Here's a search through 12 crystals of space group P-1 for a band gap of 4.95 eV (tolerance 0.20 eV). Each band gap is an HSE06 calculation in VASP, done one candidate at a time. Before these calculations, the structures had been relaxed with PBEsol, which is another method. These are the candidates, along with their mean atomic mass, which is already known:

| candidate | mean atomic mass (u) |
|---|---|
| Si4GeSn | 51 |
| Tl2SnSe3 | 127 |
| Na4TiO4 | 23 |
| Ge2Sb2Te5 | 114 |
| Zn2CuAs2O8 | 36 |
| NaV4SbO12 | 30 |
| TaVSe5 | 90 |
| Ca4ZrHf3Te12 | 116 |
| TiGeTe4O12 | 46 |
| Ca4Zr3HfTe12 | 107 |
| Ba3Ge2B6O16 | 33 |
| Sn3Te2S2 | 96 |

For crystals of space group P-1, earlier results suggest that those with a higher mean atomic mass mostly have a smaller band gap. That helps narrow down which candidate to try. Starting with Zn2CuAs2O8, the calculated band gap is 3.83 eV. The value falls short, so the search moves to a lower mean atomic mass. Na4TiO4, with 23 u, comes out at 4.93 eV. This crystal fits 4.95 eV, which means the search is over after two runs.